A volume per atom of 13.3 Å³, within 0.5 Å³, is the target for a search among 10 crystals that contain gadolinium. The calculations use PBE+U in VASP 6.6.1, one candidate after another.

Known values of the mean atomic mass for all candidates:

```
candidate	structure	mean atomic mass (u)
Gd3NiGe2	Pnma	112.62
Na2LiGdGa8	P6/mmm	64.00
Gd12Fe6Sn	Im-3	123.20
Gd5Mn2C6	R-3m	74.48
Gd2Fe17B3	R-3m	58.92
SmGd3Al4O12	Pm	46.10
Sr3GdMn4O12	Pm	41.59
Gd3Au6Si2Sn3	Pmmn	147.56
GdGaB4	Cmmm	45.04
Gd2Er4Zn2Si7	C2/m	87.39
```

Earlier results for crystals that contain gadolinium show that those with a higher mean atomic mass mostly have a larger volume per atom. This guides the choice among the candidates.

The calculation for SmGd3Al4O12 comes first and yields 10.7 Å³.

The value is too low. With a higher mean atomic mass of 64.00 u, Na2LiGdGa8 is next and gives 21.0 Å³.

The result is too high. A crystal with a lower mean atomic mass follows, Gd2Fe17B3 at 58.92 u, and gives 12.5 Å³.

The search ends without a match. From the results so far and the rule that guided the search, the wanted crystal should have a mean atomic mass between 58.92 u and 64.00 u, yet no untried candidate falls in that range. The closest result was 12.5 Å³, for Gd2Fe17B3.